### Biaxial strain in the (0001) plane and the minimum optical phonon frequency of ReO3 (P6_322): locating a target value

Find the biaxial strain in the (0001) plane for which the minimum optical phonon frequency of ReO3 (P6_322) equals 185 cm⁻¹, within 1 cm⁻¹. The calculations use PBEsol and run in the unnamed code. The allowed settings are -3, -1.5, 0, +1.5 and +3 %. We cannot run a calculation at any other setting.

At +1.5 %, the first calculation gives 203 cm⁻¹. The value exceeds the target. A second point is needed to see the trend. At -1.5 % we get 192 cm⁻¹. A straight line through the last two runs reaches the target at about -3.4 %. The nearest setting available is -3 %. It gives 185 cm⁻¹. This meets the target of 185 cm⁻¹ within the tolerance. The search took three runs.